Control of the mean nearest-neighbour distance of MgTiO3 (R-3) by the pressure

We ask at which pressure the mean nearest-neighbour distance of MgTiO3 (R-3) reaches 1.895 Å within 0.001 Å, and answer this with PBEsol calculations in VASP 6.6.1. We compute this quantity only at 0, 2.5, 5 and 7.5 GPa.

The first run, at 0 GPa, gives 1.901 Å. With the current value too high, we turn to 5 GPa, because pressure usually brings the atoms closer together. This run yields 1.890 Å. Drawing a straight line through the two latest results places the target at about 2.7 GPa. At the nearest setting, 2.5 GPa, we find 1.895 Å. With this value inside the tolerance around the target of 1.895 Å, the search concludes.